The minimum direct gap of MgSc2GeO6 (P2_1/c) depends on the pressure, and the task is to find the setting at which it equals 4.557 eV within 0.010 eV. All calculations use optB88-vdW in VASP 6.6.1. The crystal structures were not relaxed with the method used for the properties but, in a preceding step, with r2SCAN. It should be kept in mind that the runs are restricted to the settings 0, 5, 10 and 15 GPa.

Starting at 0 GPa, the calculation returns 4.466 eV.

With the first run at an extreme setting and its value too low, all remaining choices lay on one side. Of these, 5 GPa was taken next. Its result was 4.553 eV.

This result lies close enough to the target, so no further runs are needed.